# Ti2O (CdI2 type): lattice parameter c against share of O replaced by N

The goal is a lattice parameter c of 4.769 Å for Ti2O (CdI2 type), within 0.002 Å. The setting varied is the share of O replaced by N. Calculations use GFN1-xTB in tblite. The available settings are limited to 0, 5.56, 11.11 and 25 %.

The first run is at 25 %. It gives 4.746 Å. The first run used the setting at one end of the range, and its value is too low. Only settings on one side of it remain. The next run uses 5.56 %. It gives 4.779 Å. A linear estimate from the last two runs puts the target near 11.5 %. The closest setting that can be used is 11.11 %. It gives 4.769 Å. The target of 4.769 Å is reached within the tolerance. The search stops after three runs.